We ask at which biaxial strain in the (10-10) plane the volume per atom of GaBSbP (P3m1) reaches 19.1 Å³, within 0.1 Å³, and answer this with LDA calculations in VASP. Runs are available at -1.6, -0.8, 0, +0.8 and +1.6 % and at no other settings.

The first run, at 0 %, gives 18.6 Å³. The value so far is too low. Since stretching a crystal usually gives it more volume, the next run moved to +0.8 %, which gave 18.9 Å³. Following a straight line through the two most recent runs, we expect the target around +1.33 %. At +1.6 %, the nearest available setting, we obtain 19.1 Å³. This is close enough to 19.1 Å³ to satisfy the tolerance, and the search stops at this point.